## The effective hole mass as a selection criterion for crystals of two elements

The effective hole mass is to be calculated with PBE in VASP, one crystal at a time, until one of 10 crystals of two elements is found with a value of 0.21 mₑ, within 0.01 mₑ. For each candidate, the table lists the minimum direct gap obtained in earlier calculations.

| candidate | structure | minimum direct gap (eV) |
|---|---|---|
| MgTe | wurtzite | 2.365 |
| ZnSe | P6_3mc | 1.148 |
| BP | wurtzite | 2.735 |
| GaP | wurtzite | 1.286 |
| SnC | wurtzite | 0.797 |
| Si2Ge | I-4m2 | 0.616 |
| Ge3C5 | P-43m | 1.670 |
| SiS2 | P6_222 | 1.863 |
| SrTe | rock salt | 2.488 |
| Li3Bi | P6_3/mmc | 0.841 |

The choice of candidates is guided by a trend seen in earlier results for crystals of two elements: where the minimum direct gap is larger, the effective hole mass is mostly larger as well.

1. The first run is for BP and gives 0.36 mₑ.
2. Because the last result exceeds the target, MgTe is taken next for its smaller minimum direct gap of 2.365 eV. Its result is 0.46 mₑ.
3. With MgTe the value moved away from the target, contrary to the rule of thumb. The minimum direct gap evidently does not decide everything, and the search goes on. Since the value is too high, the next crystal should have a smaller minimum direct gap. The choice is Ge3C5, at 1.670 eV, and it yields 0.51 mₑ.
4. The rule of thumb fails for Ge3C5, whose result moved away from the target. The minimum direct gap is not all that counts, and further candidates are tried. Since the value is too high, the next crystal should have a smaller minimum direct gap. The choice is SnC, at 0.797 eV, and it yields 0.21 mₑ.

The deviation is within the tolerance. The crystal sought has therefore been found after four runs.